Screening crystals of space group Cm for a target minimum direct gap

We search 12 crystals of space group Cm for a minimum direct gap of 3.726 eV, within 0.100 eV. One candidate is calculated at a time, with PBEsol in VASP 6.6.1. Below is the volume per atom for each candidate. These values come from earlier calculations.

```
candidate      volume per atom (Å³)
Al3Ga2BN6                       9.9
NaLi2Sc3N3Cl3                  14.7
YAs3O8                         11.0
ZnCu2SiSeS3                    18.3
Zn2GeO3                        12.5
Ga5As3P2                       21.6
Mg3Hg3Se2S4                    20.9
AlB5As2P4                      13.6
Mg2Zn5CdO8                     12.4
Li7AgO4                         9.2
YSc2AlO6                       11.9
AlGa2B3N6                       8.4
```

In earlier results for crystals of space group Cm, the volume per atom and the minimum direct gap mostly move in opposite directions. A larger volume per atom points to a smaller minimum direct gap. This guides the search.

First candidate: Al3Ga2BN6. Result: 3.063 eV.

This is too low. So a crystal with a smaller volume per atom is next: AlGa2B3N6, with 8.4 Å³. It gives 3.679 eV.

This crystal meets the target of 3.726 eV. The search ends here.